Out of 13 films that contain copper, we look for one with a work function of 5.988 eV, within 0.080 eV, and compute the work function one candidate at a time with LDA in the unnamed code.

Earlier calculations tell us the mean nearest-neighbour distance of all the candidates. Let us write them down.

| candidate | crystal structure | film | mean nearest-neighbour distance (Å) |
|---|---|---|---|
| Cu2SnS3(010) | Cc | 5.6 Å | 2.2428 |
| CuRhF8(100) | Imm2 | 6.2 Å | 1.7881 |
| Ti2CoCu(010) | P2_1/m | 4.5 Å | 2.3462 |
| Cu4Pt(10-11) | R-3m | 9.0 Å | 2.4442 |
| V2CuO6(100) | P-1 | 10.0 Å | 1.7182 |
| Cu3Pt(100) | P2/m | 8.4 Å | 2.4395 |
| AlCu(010) | C2/m | 8.0 Å | 2.4381 |
| NiCu2(110) | fluorite | 11.3 Å | 2.2935 |
| Al2CoCu(010) | Cmmm | 5.6 Å | 2.3618 |
| NiCu3(11-20) | R-3m | 4.9 Å | 2.3720 |
| CuAg2(001) | – | 12 Å, Cu at the surface | 2.6658 |
| Al6CuIrMo(100) | I4mm | 8.0 Å | 2.4659 |
| Cd3CuO4(10-10) | – | 12 Å, Cu at the surface | 2.0238 |

For films that contain copper, earlier results tell us something useful: when the mean nearest-neighbour distance is larger, the work function is mostly smaller. So we let the mean nearest-neighbour distance steer the search. We begin with NiCu2(110) and get 5.160 eV. Since we're below the target, we try Cd3CuO4(10-10), with its smaller mean nearest-neighbour distance of 2.0238 Å. It gives 5.971 eV. This crystal fits 5.988 eV, and the search ends here after two runs.